**Dependence of the mean nearest-neighbour distance of WMo (Cmmm) on biaxial strain in the (100) plane**

For WMo (Cmmm), we seek the biaxial strain in the (100) plane at which the mean nearest-neighbour distance comes to 2.722 Å within 0.002 Å, using EAM calculations in LAMMPS. Calculations are available only at -3, -2, -1 and 0 %, so the answer must be chosen from these settings.

In the first run, at 0 %, the value obtained is 2.734 Å. It is known that stretching a crystal usually moves its atoms apart. The present value is too high, so the search moves to -2 % and obtains 2.712 Å. The last two points, joined by a straight line, meet the target at roughly -1.1 %. The closest available setting is -1 %, with a result of 2.722 Å. With this result inside the tolerance, the search stops.